The aim was to find the share of Ti replaced by Cr at which the net spin moment per atom of TiN (rock salt) reached 0.65 μB, within 0.05 μB. This was determined by calculations with WC in FLEUR. Before these calculations, the structures were relaxed with r2SCAN. Only the settings 25, 50, 75 and 100 % were accessible to the calculations.

The first run, at 100 %, gave 1.23 μB.

Because the opening run sat at an extreme of the range and its result exceeded the target, the search continued from the one side left open. Setting 50 % was tried next and yielded 0.62 μB.

This value satisfied the tolerance set for the target, and the search finished after two runs in total.